Screening crystals that contain bismuth for a desired effective hole mass

This section searches 9 crystals that contain bismuth for one whose effective hole mass equals 1.445 mₑ, allowing a deviation of 0.100 mₑ. Each candidate is calculated separately in VASP with PBE.

The following table lists the band gap of the candidates, taken from earlier calculations.

| candidate | band gap (eV) |
|---|---|
| Sr6BiPN2 (Fm-3m) | 0.41 |
| MgSnBi2O6 (Cm) | 2.64 |
| Cs2InBiBr4Cl2 (I4/mmm) | 0.95 |
| LiBeBi (P4/nmm) | 0.36 |
| SnPbBi2O6 (R-3) | 1.72 |
| Cs4TaBiCl12 (R-3m) | 1.13 |
| LiBiO2 (P6_3/mmc) | 0.66 |
| AgBiO2 (C2/c) | 1.16 |
| ScInBi2O6 (R3) | 2.92 |

For crystals that contain bismuth, previous results suggest that the band gap and the effective hole mass tend to rise together: those with a larger band gap mostly have a larger effective hole mass. This serves as a guide in the present search.

1. As the first candidate, LiBeBi is calculated, yielding an effective hole mass of 0.157 mₑ.
2. This value is too low, so a crystal with a larger band gap is considered next: Cs4TaBiCl12, whose band gap is 1.13 eV. It gives 3.314 mₑ.
3. Linear estimation from the two latest results indicates a band gap of about 0.67 eV. Of those remaining, LiBiO2 (0.66 eV) is the nearest, and it gives 1.637 mₑ.
4. Drawing a straight line through the two most recent results, the target corresponds to a band gap of roughly 0.61 eV. Among the candidates left, Sr6BiPN2, with 0.41 eV, lies closest, and its calculation gives 0.176 mₑ.

Judging from the results and the rule that guided the search, the wanted crystal should have a band gap between 0.41 eV and 0.66 eV. Since no untried candidate falls in this range, the search stops at this point. In all, four runs were made. The closest was LiBiO2, at 1.637 mₑ, compared with a target of 1.445 mₑ.